For Sc4AlN5 (R-3m), I want the biaxial strain in the (0001) plane that puts the volume per atom at 11.448 Å³, within 0.030 Å³. The runs use PBE in VASP. Only the settings 0, +1, +2 and +3 % can be calculated here.

The first run, at 0 %, gives 10.922 Å³. Because stretching a crystal usually gives it more volume and the current value is too low, the next setting to try is +1 %. It gives 11.097 Å³.

Drawing a straight line through the last two results, I expect the target at about +3.0 %. At +3 %, the nearest setting, I get 11.449 Å³. It meets the target of 11.448 Å³ within the tolerance, so I made no further runs.